### Screening of films with (11-20) faces for a target electron affinity

This record covers a search among 14 films with (11-20) faces for an electron affinity of 4.241 eV within 0.070 eV. The electron affinity of each candidate was calculated individually, using PBEsol in PySCF. Before these calculations, all structures were relaxed with PBE.

From earlier calculations, the band gap was available for every candidate:

```
candidate	crystal structure	film	band gap (eV)
AlInSbAs(11-20)	R3m	6.6 Å	0.3
GeSn2Te2Se(11-20)	P3m1	6.5 Å	0.5
Cd2SeS(11-20)	R3m	4.3 Å	2.1
Pb3SeS2(11-20)	P-3m1	4.3 Å	1.6
AlIn4Sb3As2(11-20)	R3m	9.0 Å	0.8
ZnTe(11-20)	wurtzite	4.4 Å	2.8
GeTe(11-20)	R3m	8.4 Å	0.7
La2Se2S(11-20)	P-6m2	9.3 Å	1.0
Hg3TeSeS(11-20)	P3m1	6.7 Å	0.8
CdTe(11-20)	wurtzite	11.7 Å	1.4
K5BrCl4(11-20)	R-3m	9.1 Å	4.0
CdHgS2(11-20)	R3m	4.2 Å	1.7
SnPb2TeS2(11-20)	P3m1	8.7 Å	0.9
Sn2Pb3Se3S2(11-20)	R-3m	8.6 Å	1.0
```

For films with (11-20) faces, earlier results indicated that the electron affinity was mostly smaller where the band gap was larger. The search made use of this.

The first candidate was AlInSbAs(11-20), with an electron affinity of 4.612 eV.

With the result too high, the search moved to a larger band gap: AlIn4Sb3As2(11-20) (0.8 eV), which gave 4.010 eV.

Since the value fell short of the target, GeSn2Te2Se(11-20) was chosen for its smaller band gap of 0.5 eV. The result was 4.215 eV.

This crystal matched the requirement, and the search ended after three runs.